**Finding a target substitution energy in bismuth-doped crystals**

Which of 15 bismuth-doped crystals has a substitution energy of 2.05 eV, within 0.30 eV? We calculate the substitution energy one candidate at a time with LDA in VASP. We already have the distance to the site's neighbours of every candidate from earlier calculations. The table shows them.

| candidate | crystal structure | defect | mean distance to neighbours (Å) |
|---|---|---|---|
| InMo3Se3 | P6_3/m | Bi-doped, cell of 28 atoms | 3.30 |
| ZnCdTe2 | P-4m2 | Bi-doped, cell of 32 atoms | 3.02 |
| HfSeS | P3m1 | Bi-doped, +1.5% biaxial strain in the (0001) plane, cell of 27 atoms | 2.93 |
| HfNbN2 | P-3m1 | Bi-doped, cell of 32 atoms | 2.39 |
| Si2Ge | P3m1 | Bi-doped, cell of 36 atoms | 2.63 |
| Ge6SnPb | P3m1 | Bi-doped, cell of 32 atoms | 2.79 |
| ZrHfTiN3 | P3m1 | Bi-doped, cell of 24 atoms | 2.35 |
| CdTe | zinc blende | Bi-doped, cell of 32 atoms | 3.02 |
| Hf2SiSnO8 | I-4m2 | Bi-doped, cell of 48 atoms | 2.05 |
| Hg3Te2Se | P3m1 | Bi-doped, cell of 24 atoms | 2.79 |
| Zn2CdSe3 | P3m1 | Bi-doped, cell of 24 atoms | 2.71 |
| TaNb2C3 | Immm | Bi-doped, +2% biaxial strain in the (001) plane, cell of 30 atoms | 2.34 |
| Zr4CdSnC2 | P-6m2 | Bi-doped, cell of 32 atoms | 3.20 |
| Cu4SeO | P-43m | Bi-doped, cell of 24 atoms | 2.52 |
| SnO2 | I4_1/amd | Bi-doped, cell of 30 atoms | 2.17 |

Earlier results for bismuth-doped crystals show that a larger distance to the site's neighbours mostly goes with a lower substitution energy. This guides the choice.

We calculate Bi-doped SnO2 first and get 2.71 eV. The value is above the target. We move to a larger distance to the site's neighbours and try Bi-doped TaNb2C3 (2.34 Å), which gives 7.07 eV. For Bi-doped TaNb2C3, the value moved away from the target. The distance to the site's neighbours does not explain everything, so we keep searching. Since the result is too high, the next candidate has a larger distance to the site's neighbours: Bi-doped Zr4CdSnC2, at 3.20 Å, giving 0.46 eV. That falls short. A smaller distance to the site's neighbours should help, so we take Bi-doped ZnCdTe2 with 3.02 Å. It yields 2.11 eV. This is the crystal we wanted. We stop here.